# Selecting a crystal by maximum zone-centre phonon frequency without LO shift from among crystals that contain oxygen

Which of the 11 crystals that contain oxygen has a maximum zone-centre phonon frequency without LO shift of 532 cm⁻¹, to within 10 cm⁻¹? The maximum zone-centre phonon frequency without LO shift is calculated for one candidate at a time with MACE-MPA-0 in MACE. For reference, the table below lists the bulk modulus of every candidate, taken from earlier calculations.

\begin{tabular}{lr}
\hline
candidate & bulk modulus (GPa) \\
\hline
ZrCdB2O6 (R-3) & 124.8 \\
LaYTi2O6 (P4/mmm) & 210.1 \\
Li2NbAsO6 (R3) & 74.4 \\
Al4CoCuO8 (F-43m) & 175.0 \\
AlGaCO (R3m) & 107.5 \\
BaCdSO (Cmcm) & 56.4 \\
CdCu2SnO4 (P-3m1) & 99.2 \\
CuSnO3 (C2/m) & 85.9 \\
BaSrIrO4 (I4mm) & 113.2 \\
Cs2K3NaTeO2 (P-4m2) & 17.3 \\
Ba4CaO5 (I4/m) & 66.0 \\
\hline
\end{tabular}

Earlier results for crystals that contain oxygen show that those with a higher bulk modulus mostly have a higher maximum zone-centre phonon frequency without LO shift, and this guides the choice of the next candidate. The search starts with Al4CoCuO8. Its maximum zone-centre phonon frequency without LO shift comes out at 711 cm⁻¹. As the value exceeds the target, a crystal with a lower bulk modulus is chosen next. This is ZrCdB2O6, at 124.8 GPa, and the result is 1158 cm⁻¹. Against the rule of thumb, ZrCdB2O6 takes the value further from the target. Clearly the bulk modulus is not all that matters, and the search goes on. Since the value is too high, Cs2K3NaTeO2 is tried next because of its lower bulk modulus of 17.3 GPa. Its result is 434 cm⁻¹. Since the value is too low, BaCdSO is tried next because of its higher bulk modulus of 56.4 GPa. Its result is 530 cm⁻¹. This crystal meets the target of 532 cm⁻¹, which concludes the search after four runs.